The aim here is to find the biaxial strain in the (0001) plane at which the volume per atom of WMoSe4 (P-6m2) reaches 19.86 Å³, within 0.03 Å³. The calculations use LDA in SIESTA. Calculations were possible only at -0.75, 0, +0.75 and +1.5 %.

At 0 %, the first calculation gives 19.63 Å³. The value so far is too low. Since stretching a crystal usually gives it more volume, the next setting should lie on the side that corrects this, so we try +1.5 %, which gives 20.09 Å³. A straight line through the last two runs reaches the target at about +0.75 %. The nearest available setting is +0.75 %, which gives 19.86 Å³. The result is within the tolerance, so the search is complete after three runs in total.